Among 14 crystals that contain nitrogen, one with a Young's modulus of 94.73 GPa within 10.00 GPa is sought. The calculations use MACE-MPA-0 in MACE, one candidate at a time.

Earlier calculations already provide volume per atom for all candidates, summarised in this table.

```
candidate           volume per atom (Å³)
AlIn2AsN2 (Imm2)                  17.543
GaInN2 (R-3m)                     11.302
Ti4AlN5 (C2/m)                     9.409
Hf3Nb2MoN6 (P-3m1)                11.311
TiNbCN (P4mm)                     10.557
Y3Sc2AlN6 (Cm)                    12.850
Ti4SN4O (Cm)                      17.764
Ga8PN7 (Fm-3m)                    10.687
HfTa2N3 (P-6)                     11.673
Sc2CN (P4/mmm)                    12.345
Sc3Ta3Al2N2 (Amm2)                15.812
HfTi5N6 (P-31m)                   10.250
YAl3P2N2 (Cm)                     16.824
Si3Ge3N8 (Cc)                     11.683
```

Guiding the choice is a rule from earlier results for crystals that contain nitrogen: as volume per atom rises, Young's modulus mostly falls.

The search begins with GaInN2, which gives 235.77 GPa. Too high. Next is Sc3Ta3Al2N2, whose volume per atom of 15.812 Å³ is larger, with a result of 159.85 GPa. Since the result is too high, AlIn2AsN2 is chosen next for its larger volume per atom of 17.543 Å³, and it gives 96.85 GPa. This crystal is the one that was looked for, and the search ends here.